Share of P replaced by As as a control on the density of AlGa3P4 (P-43m)

Calculations with PBEsol in VASP serve to locate the share of P replaced by As at which AlGa3P4 (P-43m) reaches a density of 4.648 g/cm³, within 0.060 g/cm³. Only the settings 0, 25, 50, 75 and 100 % were available for the runs.

The first run, at 0 %, gives 3.702 g/cm³. A value below the target came from the very first run, which used an extreme setting. Only the settings on the opposite side are left, and 50 % is tried next, giving 4.340 g/cm³.

A straight line through the last two runs reaches the target at about 74 %. The nearest available setting is 75 %, which gives 4.625 g/cm³. With this value inside the tolerance, the search stops after three runs.